### Finding the share of Ti replaced by Hf that gives Ti2SiGe (Pmmm) a desired density of states near the Fermi level

We want to find the share of Ti replaced by Hf at which Ti2SiGe (Pmmm) has a density of states near the Fermi level of 0.537 states/eV per atom, to within 0.010 states/eV per atom, using PBE calculations in CP2K 2026.2. Calculations are available only at the following settings: 0, 25, 50, 75 and 100 %.

We begin at 100 % and obtain 0.469 states/eV per atom. The opening run was placed at the edge of the range of settings. Its result fell short of the target, which leaves only the settings on one side to explore. Moving to 75 % gives 0.531 states/eV per atom. With that, the target is met within the tolerance, and the search ends.